**The share of P replaced by Sb at which AlIn3P4 (Pmm2) reaches a chosen formation energy**

The task was to determine the share of P replaced by Sb that brings the formation energy of AlIn3P4 (Pmm2) to -0.131 eV/atom within 0.009 eV/atom. I used MACE-MPA-0 in MACE for this. Only the settings 0, 25, 50, 75 and 100 % can be run, and no values in between.

The first run, at 25 %, gave -0.247 eV/atom. Since the value was too low and the direction was not yet known, I made a second run at 50 %, obtaining -0.184 eV/atom.

A linear estimate based on the last two runs gives about 71 %, so I took the nearest available setting, 75 %. It gave -0.151 eV/atom. On a straight line through the two latest runs, the target falls at about 90 %. The run at 100 %, the closest available, gave -0.128 eV/atom. With this result the target is met within the tolerance, after four runs.